### Adjusting biaxial strain in the (001) plane to reach a given volume per atom in K2TaBr6 (Fm-3m)

For K2TaBr6 (Fm-3m), the biaxial strain in the (001) plane giving a volume per atom of 31.495 Å³, within 0.040 Å³, is located through PET-MAD-S 1.6 calculations in UPET. The answer must come from runs at -1.5, -0.75, 0, +0.75 and +1.5 %, since these are the only settings that can be computed.

The search begins at +1.5 %, with a result of 32.113 Å³. Stretching a crystal usually gives it more volume. As the value is too high, +0.75 % is the next setting to try. It gives 31.921 Å³. The last two runs, joined by a straight line, meet the target at roughly −0.91 %. The next run is at −0.75 %: 31.515 Å³. This is close enough to 31.495 Å³. The search is complete.

The table below lists all runs described above, in the order in which they were made.

\begin{tabular}{lr}
\hline
strain (\%) & volume per atom (Å³) \\
\hline
1.5 & 32.113 \\
0.75 & 31.921 \\
-0.75 & 31.515 \\
\hline
\end{tabular}